**Selecting among films that contain copper by surface energy**

The question is which of 11 films that contain copper has a surface energy of 0.591 J/m², within 0.030 J/m². The surface energy is calculated with PET-MAD-S 1.6+D3(BJ) in UPET, one candidate at a time. Values of the mean nearest-neighbour distance, known from earlier calculations, are given for each candidate in the table below.

\begin{tabular}{lrrr}
\hline
candidate & crystal structure & film & mean nearest-neighbour distance (Å) \\
\hline
Cu2SiS3(100) & Cmc2\_1 & 5.4 Å & 2.154 \\
AlCuS2(110) & I-42d & 9.4 Å & 2.220 \\
GaCuS2(110) & I-42d & 7.6 Å & 2.227 \\
CuAgBrCl(11-20) & P3m1 & 4.0 Å & 2.324 \\
InCuO2(10-10) & R-3m & 6.8 Å & 1.870 \\
CuInS2(110) & I-42d & 7.9 Å & 2.291 \\
CuI(110) & zinc blende & 10.6 Å & 2.551 \\
GaCuSe2(110) & I-42d & 8.0 Å & 2.357 \\
AlCuTe2(11-20) & P3m1 & 8.5 Å & 2.565 \\
InCuSe2(110) & I-42d & 6.2 Å & 2.407 \\
GaCu2BSe4(100) & I-4 & 10.8 Å & 2.161 \\
\hline
\end{tabular}

Among films that contain copper, a larger mean nearest-neighbour distance mostly goes with a lower surface energy, according to earlier results. The search uses this trend to pick the next candidate. First, AlCuTe2(11-20) is calculated, giving a surface energy of 0.401 J/m². The next candidate, InCuSe2(110), has a smaller mean nearest-neighbour distance of 2.407 Å, chosen because the last result was too low. Its result is 0.553 J/m². From a linear estimate, the target should correspond to a mean nearest-neighbour distance of about 2.368 Å. Next is GaCuSe2(110), whose mean nearest-neighbour distance of 2.357 Å is nearest to that, giving 0.589 J/m². This crystal is the one sought, which ends the search after three runs.